We want the share of Te replaced by S at which the mean nearest-neighbour distance of Bi2Te2Se (single layer) reaches 2.8572 Å, within 0.0090 Å. PBEsol calculations in VASP answer this. We can run the calculation only at 0, 16.7, 50, 83.3 and 100 %.

The search starts at 83.3 %, with a result of 2.8289 Å. The value is too low. One run does not show which way to go, so we try 100 %. It gives 2.8133 Å. Fit a straight line to the last two points. It predicts the target at about 53 %. At 50 %, the nearest setting, we obtain 2.8742 Å. Two neighbouring settings, 50 % and 83.3 %, enclose the target of 2.8572 Å. Still, both results miss the tolerance, and no setting lies between them. We take 50 % as the closest, at 2.8742 Å. The straight-line estimate for the target is about 62 %.